### Selecting from crystals that contain cobalt by maximum zone-centre phonon frequency without LO shift

Sought here is a crystal among 11 crystals that contain cobalt with a maximum zone-centre phonon frequency without LO shift of 201.5 cm⁻¹, within 10.0 cm⁻¹. Values come from SevenNet-0 in SevenNet, one candidate at a time. The table below lists the mean atomic mass of each candidate, which is already known.

| candidate | structure | mean atomic mass (u) |
|---|---|---|
| Al4Co | R-3m | 33.37 |
| LiMg2Co3O8 | R3m | 25.74 |
| VFeCoNi | Pmmm | 56.10 |
| Fe2Co3Au3 | P-4m2 | 109.92 |
| Co2Rh | P-3m1 | 73.59 |
| Fe3CoNi2 | P4/mmm | 57.31 |
| TiFeCoNi | P4mm | 55.33 |
| MnFeCo3Ni3 | P-4m2 | 57.96 |
| Ti2CoNi2Si4 | P3m1 | 42.71 |
| MgCo2O3 | Imm2 | 31.69 |
| MnCoAs2 | Pmn2_1 | 65.93 |

Among crystals that contain cobalt, earlier results show that a higher mean atomic mass mostly goes with a lower maximum zone-centre phonon frequency without LO shift, and the choice follows this.

With Ti2CoNi2Si4 as the starting point, the result is 337.2 cm⁻¹. With the value too high, Co2Rh is tried next for its higher mean atomic mass of 73.59 u. Result: 310.8 cm⁻¹. Above target, so the search moves to a higher mean atomic mass: Fe2Co3Au3 at 109.92 u gives 203.8 cm⁻¹. This crystal is the one sought, matching 201.5 cm⁻¹. The search ends after three runs.